Biaxial strain in the (0001) plane as a means of setting the density of NbWMo (P3m1)

This entry records the search for the biaxial strain in the (0001) plane at which the density of NbWMo (P3m1) reaches 12.92 g/cm³, within 0.01 g/cm³. Each run is an SCAN calculation performed in VASP. Calculations are available only at the following settings: -3, -2, -1 and 0 %.

The first run, at −1 %, gives 12.78 g/cm³. So far the result is too low. It is known that stretching a crystal usually lowers its density. The search therefore moves to −2 %, which yields 12.85 g/cm³.

The straight line defined by the last two runs meets the target at approximately −3.0 %. The next run is therefore made at −3 %, the nearest available setting, giving 12.92 g/cm³. This lies within the tolerance around the target of 12.92 g/cm³, and the search ends after three runs.